# Finding the pressure that gives CdS (wurtzite) a target volume per atom

Question: at which pressure does the volume per atom of CdS (wurtzite) come to 23.419 Å³, within 0.070 Å³? I answer it with PBEsol calculations in Quantum ESPRESSO. Runs are possible at 0, 1, 2 and 4 GPa only.

At 0 GPa the result is 24.825 Å³. So far the result is too high. I know that pressure lowers the volume per atom. That points to 2 GPa, and there I got 24.082 Å³.

A straight line through the last two runs reaches the target at about 3.8 GPa. The nearest setting available is 4 GPa, which gives 23.439 Å³. That is within the tolerance, so I stop here.